## Searching crystals of space group I-4 for a chosen effective hole mass

The aim is to find, among 14 crystals of space group I-4, one with an effective hole mass of 1.765 mₑ, within 0.090 mₑ. Candidates are calculated one after another with PBE in VASP.

Previous calculations provide the minimum direct gap for all candidates:

```
candidate   minimum direct gap (eV)
MgZnCd2Se4                      1.1
Zr2HfTiO8                       3.4
TiSiO4                          4.2
NaLaW2O8                        4.1
MgZnCd2Te4                      1.1
Ga2CdTe4                        1.0
GaPSe4                          1.8
LiScZrHfO6                      3.1
MgZnCd2S4                       1.8
GaInAg2S4                       0.6
NaAlSi2N4                       3.5
BeCdSi2P4                       1.5
VBi2SbO8                        2.4
Ga2CdSe4                        1.3
```

Previous results for crystals of space group I-4 suggest a link: a larger minimum direct gap mostly comes with a larger effective hole mass. The choice of candidates follows this.

The first candidate is MgZnCd2S4. Its effective hole mass comes out as 0.421 mₑ.

The value lies below the target, so the next candidate needs a larger minimum direct gap. NaLaW2O8, with 4.1 eV, gives 2.558 mₑ.

The last two results, on a straight line, point to a minimum direct gap of about 3.2 eV. Among those left, LiScZrHfO6 is closest with 3.1 eV. Its result is 1.269 mₑ.

A straight line through the last two results reaches the target at a minimum direct gap near 3.5 eV. Next is NaAlSi2N4, closest at 3.5 eV, which gives 2.518 mₑ.

Joining the last two results by a straight line suggests a minimum direct gap of about 3.3 eV. Zr2HfTiO8, at 3.4 eV, is the nearest remaining candidate and gives 1.671 mₑ.

No match was found. Judging by the results so far and the rule behind the search, the minimum direct gap of the wanted crystal should lie between 3.4 eV and 3.5 eV. No candidate left to try has a minimum direct gap in that interval. The closest was Zr2HfTiO8, at 1.671 mₑ.